# Strain along [110] under uniaxial stress required for a target volume per atom in ZrSiO4 (I4_1/amd)

This search looks for the strain along [110] under uniaxial stress that gives ZrSiO4 (I4_1/amd) a volume per atom of 10.85 Å³, with a tolerance of 0.01 Å³. All runs use r2SCAN in the unnamed plane-wave code. Runs are available only at -4.5, -3, -1.5 and 0 %.

The search starts at 0 %, which gives 10.95 Å³. So far the value was too high. The next setting, −1.5 %, lies on the side indicated by the fact that stretching a crystal usually gives it more volume. Its result was 10.90 Å³. A linear estimate points to roughly −3.0 %, so the next run is at the nearest setting, −3 %. It gives 10.85 Å³. The value is close enough to the target, so no further run is needed. The search took three runs.